The question is which of 12 crystals of three elements has a mean nearest-neighbour distance of 2.63 Å, within 0.03 Å. The mean nearest-neighbour distance is calculated with PBEsol in SIESTA, one candidate at a time. For all candidates, the mean atomic mass is known beforehand, as shown below.

| candidate | mean atomic mass (u) |
|---|---|
| MgSiN2 (R3m) | 20 |
| ZrAlNi2 (Heusler) | 59 |
| Ti2AlN3 (P6_3mc) | 27 |
| Zr3Hf2C5 (R-3m) | 69 |
| CoPdSi2 (P2_1) | 55 |
| Na3Cu5O4 (Cm) | 38 |
| K2AgAs (P6_3/mmc) | 65 |
| LaB5C (P4mm) | 29 |
| RuWGe2 (Heusler) | 108 |
| ZrSi3O8 (P2/m) | 25 |
| NaIO4 (I4_1/a) | 36 |
| MgVN2 (P6_3/mmc) | 26 |

Among crystals of three elements, a higher mean atomic mass has in earlier results mostly gone with a larger mean nearest-neighbour distance, which served as a guide in choosing the next candidate.

1. The first candidate is NaIO4, whose mean nearest-neighbour distance comes out as 1.95 Å.
2. Since the value falls short of the target, the next candidate is Zr3Hf2C5, whose mean atomic mass is higher at 69 u. Its result is 2.32 Å.
3. The result lies below the target, and the search moves to a higher mean atomic mass. For RuWGe2 (108 u) the calculation yields 2.66 Å.

Its result meets the target of 2.63 Å within the tolerance, which identifies it as the crystal sought.